Which thickness of a film with (11-20) faces gives GaAlAs2 (P3m1) an ionisation energy of 6.10 eV, within 0.02 eV? To find out, we ran HSE06 calculations in VASP 6.6.1 at several settings. Structural relaxation had been done separately, with PBEsol, prior to the calculations reported here. The calculations are restricted to the following settings: 4, 6, 8 and 10 Å.

The initial setting is 6 Å, and it gives 5.81 eV. That result is too low. To see which direction raises it, a second run is made at 8 Å, giving 5.78 eV.

The direction was wrong. Turning to the other side, a run at 4 Å gives 6.09 eV. The search is therefore complete after three runs.